The question was at which biaxial strain in the (100) plane GeSnO4 (P2/c) would have a mean nearest-neighbour distance of 1.9026 Å, to within 0.0010 Å. Calculations with PBEsol in VASP were used to answer it. Because runs were possible at -3.6, -2.4, -1.2 and 0 % only, the search was restricted to this set of settings.

The search began at 0 %, with a result of 1.9116 Å.
At this point the value was too high. From physics, stretching a crystal usually moves its atoms apart. Following this, -1.2 % was run next and gave 1.9025 Å.
This result was close enough to the target of 1.9026 Å, and the search was stopped after two runs.